# Finding the biaxial strain in the (11-20) plane at which KNbO3 (R3m) reaches a chosen density

This part asks at which biaxial strain in the (11-20) plane the density of KNbO3 (R3m) comes to 4.89 g/cm³, with a tolerance of 0.01 g/cm³. To answer this, calculations were run with HSE06 in the unnamed plane-wave code. It should be kept in mind that runs are possible only at -4.5, -3, -1.5 and 0 %.

The value at 0 %, the first setting tried, is 4.61 g/cm³. The current result is too low. From physics it is known that stretching a crystal usually lowers its density. Following this, the next run used −1.5 % and gave 4.71 g/cm³. A straight line through the last two runs reaches the target at about −4.2 %. The nearest setting available is −4.5 %, which gives 4.90 g/cm³. Since this lies within the tolerance, no further runs are needed.